The question here is at which strain along [0001] under uniaxial stress the mean nearest-neighbour distance of Mg2ZnO3 (P-3m1) reaches 2.091 Å, within 0.001 Å. We answer it with calculations using r2SCAN in the unnamed plane-wave code. Keep in mind that runs exist for -3.6, -2.4, -1.2 and 0 % only.

A first calculation at −2.4 % yields 2.095 Å. The value so far is too high. Since stretching a crystal usually moves its atoms apart, the next run moves to −3.6 %, which gives 2.091 Å. With this result the target of 2.091 Å is met, and the search ends.